Calculations with LAK in VASP are used to search 13 crystals of space group P4/mmm for one with a density of states near the Fermi level of 0.294 states/eV per atom, within 0.030 states/eV per atom. Only one candidate is calculated at a time. Prior to these calculations, each crystal structure was relaxed with PBE. For all candidates, the mean atomic mass is known in advance. The values are as follows.

```
candidate   mean atomic mass (u)
Cd2Cu2N                    73.18
CoIrSi4                    60.58
NdSn2Pb                   147.22
IrW                       188.03
Mn6FePtN2                  60.86
HfCrN2                     64.62
Sr2TiBiSe6                 90.59
Ni2SiGe                    54.53
CuW                       123.69
NiPd                       82.56
Ca2TaBiO6                  56.61
La2AlNiO6                  45.95
NiPt                      126.89
```

Among crystals of space group P4/mmm, a higher mean atomic mass has mostly been found to go with a higher density of states near the Fermi level. The choice of candidates is guided accordingly.

The first candidate chosen is IrW. Its density of states near the Fermi level is calculated as 0.389 states/eV per atom.

As the result is too high, NdSn2Pb is taken next, its mean atomic mass of 147.22 u being lower. The calculation gives 0.912 states/eV per atom.

Against expectation, NdSn2Pb has taken the search further from the target. Thus the mean atomic mass alone does not decide the outcome, and further candidates must be tried. A value above the target calls for a crystal with a lower mean atomic mass. The choice falls on CoIrSi4 (60.58 u), which yields 0.292 states/eV per atom.

The crystal sought has thus been found, after three runs.